Picking out one of the crystals that contain tungsten by its density

Using the unnamed code with r2SCAN, I went through 9 crystals that contain tungsten one at a time to find one with a density of 6.1 g/cm³, within 0.3 g/cm³.

Each candidate's mean atomic mass is already available. The list:

```
candidate,mean atomic mass (u)
ZrTaW (Imma),152.0
Ti2InW (P4/mmm),98.6
HfWMoC3 (P3m1),82.4
HfW2SnS8 (C2/m),76.8
VWGe (I4mm),102.5
Hf2NbWO8 (Pm),63.5
RuWO4 (Cmmm),58.2
TaWC2 (Imm2),97.2
CsNbWO6 (Imma),56.2
```

Earlier results for crystals that contain tungsten show that those with a higher mean atomic mass mostly have a higher density as well. That guides which candidate to try.

Ti2InW goes first and comes out at 9.4 g/cm³. The result is above the target, so the next candidate should have a lower mean atomic mass. Hf2NbWO8 has 63.5 u and comes out at 8.7 g/cm³. Too high. Going to a lower mean atomic mass, I picked CsNbWO6 (56.2 u), which gives 6.0 g/cm³. That is the one. Finished after three runs.